**Determination of the strain along [0001] under uniaxial stress at which CaH12Br2O6 (P321) attains a prescribed minimum direct gap**

The strain along [0001] under uniaxial stress at which the minimum direct gap of CaH12Br2O6 (P321) reaches 4.127 eV, within 0.004 eV, is determined from calculations with PBEsol in VASP 6.6.1. Runs are possible at -1, -0.5, 0, +0.5 and +1 % only, and no other settings were considered.

Starting at 0 %, the calculation yields 4.152 eV. As the value is too high and one run gives no indication of the direction to take, the calculation is repeated at -0.5 %, yielding 4.127 eV. This is within the tolerance of the target, 4.127 eV, and the search was ended after two runs.